Among 11 crystals that contain zinc, I looked for a band gap of 0.75 eV to within 0.09 eV, calculating one candidate at a time with r2SCAN in the unnamed plane-wave code.

For every candidate, the mean atomic mass is already known:

```
candidate        structure  mean atomic mass (u)
Ba4ZnCd3Se4O4           Pm                 83.24
ZnO            zinc blende                 40.69
MgZn3S4               R-3m                 43.59
ZnGaAsS                R3m                 60.52
VZn2N3              Cmc2_1                 37.29
Mg3ZnO4              Pm-3m                 25.29
ZnPbTeSe               R3m                119.79
ZnCN2                I-42d                 26.35
ZnCd2HgTe4              Cm                125.15
Zn2AlInO5         P6_3/mmc                 39.17
Zn2Cd2HgS5             R3m                 71.65
```

In earlier results for crystals that contain zinc, a higher mean atomic mass is mostly paired with a smaller band gap. I used that pattern to decide which candidate to try. I started with Ba4ZnCd3Se4O4, which gives 0.98 eV. That is too high, so next comes a crystal with a higher mean atomic mass: ZnPbTeSe, with 119.79 u. It gives 1.07 eV. The result for ZnPbTeSe moved away from the target, against the rule of thumb, so the mean atomic mass is not all that counts. I carried on with the search. Since the value is too high, I chose ZnCd2HgTe4, with a mean atomic mass of 125.15 u, which is higher. The result is 0.75 eV. So this is the crystal the search was meant to find.